# A target formation energy among crystals of space group P6/mmm

Search among 9 crystals of space group P6/mmm for one with a formation energy of −0.350 eV/atom, with a tolerance of 0.030 eV/atom. The formation energy of each candidate is calculated in turn, with PW91 in Quantum ESPRESSO 7.5. Earlier calculations already give the mean nearest-neighbour distance of every candidate, listed below.

| candidate | mean nearest-neighbour distance (Å) |
|---|---|
| LaCu2 | 2.7186 |
| LaGa2 | 2.7804 |
| LaPd2 | 2.8370 |
| BaSi2 | 2.7743 |
| BaAs2 | 2.9726 |
| BaC2 | 2.1527 |
| BaSb2 | 3.2715 |
| BaAu2 | 3.0557 |
| LaRu2 | 2.7127 |

Among crystals of space group P6/mmm, a larger mean nearest-neighbour distance has mostly gone with a lower formation energy in earlier results, so the choice is made with that in mind.

LaCu2 is calculated first and gives −0.245 eV/atom.

The result lies above the target, so the search moves to a larger mean nearest-neighbour distance. BaSi2, at 2.7743 Å, gives −0.337 eV/atom.

That matches the target within tolerance, and the search ends with this crystal.